At what biaxial strain in the (10-10) plane does the density of WMoTe2S2 (P-6m2) come to 8.05 g/cm³, within 0.02 g/cm³? Calculations with LDA in SIESTA provide the answer. Only a fixed set of settings could be run, namely -0.8, 0, +0.8 and +1.6 %.

I began at 0 %, which gave 8.16 g/cm³.

The last result was too high, and because stretching a crystal usually lowers its density, the following run used +1.6 %. It returned 7.95 g/cm³.

According to a linear estimate, the target lies at about +0.84 %. The run at +0.8 %, as close to this as the settings allow, gave 8.06 g/cm³.

The result meets the target of 8.05 g/cm³ within the tolerance, which ended the search after three runs.